At which biaxial strain in the (001) plane does the maximum atomic spin moment of Ba2Ti2Co2As4O (I4/mmm) reach 0.46 μB, within 0.01 μB? Calculations with PBE in VASP answer this. Values are available at -1.2, 0, +1.2 and +2.4 %. Other settings have no entries.

Run 1 is at +1.2 %. The result is 0.61 μB. Too high. A single run gives no direction, so we try −1.2 %. The result is 0.46 μB. This matches the target of 0.46 μB within the tolerance. The search stops after two runs.